I wanted to find out which of 13 crystals that contain nitrogen had a minimum direct gap of 2.3 eV, within 0.1 eV. The candidates were calculated one at a time with PBE in VASP 6.6.1.

Before the search, the mean nearest-neighbour distance of each candidate was collected from earlier calculations:

\begin{tabular}{lrr}
\hline
candidate & structure & mean nearest-neighbour distance (Å) \\
\hline
AlIn3N4 & Pm & 2.039 \\
Mg4TiN4 & P-43m & 2.084 \\
GeSnN2 & P2\_1/c & 1.935 \\
MgGeN2 & P2\_1/c & 1.923 \\
Zr3Sn3N8 & R3 & 2.070 \\
Ti5SnN8 & R-3m & 1.997 \\
ScIn3N4 & P3m1 & 2.155 \\
HfSi2Ge3N8 & Pm & 1.804 \\
GaInN2 & C2/m & 2.100 \\
Sc5GaN6 & Cm & 2.089 \\
Al5InN6 & P31m & 1.920 \\
SrTiN2 & P4/nmm & 2.090 \\
GaN & R-3m & 1.765 \\
\hline
\end{tabular}

Since earlier results for crystals that contain nitrogen mostly paired a larger mean nearest-neighbour distance with a smaller minimum direct gap, this was used to decide which candidate to try.

The search began with Zr3Sn3N8. Its minimum direct gap came out as 1.1 eV. This was too low, so a crystal with a smaller mean nearest-neighbour distance was chosen next: Al5InN6, whose mean nearest-neighbour distance was 1.920 Å. It gave 2.9 eV. The last two results, joined by a straight line, pointed to a mean nearest-neighbour distance of about 1.970 Å. The next candidate was therefore Ti5SnN8, with 1.997 Å, and it gave 0.9 eV. A linear estimate based on the last two results gave a mean nearest-neighbour distance of about 1.943 Å. The closest remaining candidate, GeSnN2 at 1.935 Å, gave 1.6 eV. Because the result was too low, the search turned to a smaller mean nearest-neighbour distance. MgGeN2, with a mean nearest-neighbour distance of 1.923 Å, gave 2.3 eV. This identified the crystal that had been sought, so no more candidates were checked.